# A search of crystals of space group P31m for a prescribed mean nearest-neighbour distance

The question is which of 11 crystals of space group P31m has a mean nearest-neighbour distance of 2.244 Å, within 0.030 Å. The mean nearest-neighbour distance is calculated for one candidate at a time with MACE-MPA-0 in MACE. Known values of the mean atomic mass for the candidates are as follows.

```
candidate	mean atomic mass (u)
AlGa2In3N6	50
GePb6C5	115
In6PN5	66
Zn5BeO6	36
GeSn6C5	70
NaLi2Ga3Se3S3	48
HfV2Si3C6	36
CaZn5O6	39
Al2Ga3InP3N3	43
Cr3Ag2TeSe5S	77
Mg6Te5Se	72
```

For crystals of space group P31m, previous calculations indicate that the mean nearest-neighbour distance is mostly larger where the mean atomic mass is higher. The candidates are selected on this basis.

The first calculation, for Zn5BeO6, yields a mean nearest-neighbour distance of 1.861 Å. The result falls short of the target. The next candidate is therefore GeSn6C5, whose mean atomic mass is higher at 70 u. Its result is 2.244 Å. Since this crystal matches the target of 2.244 Å, the search concludes with it.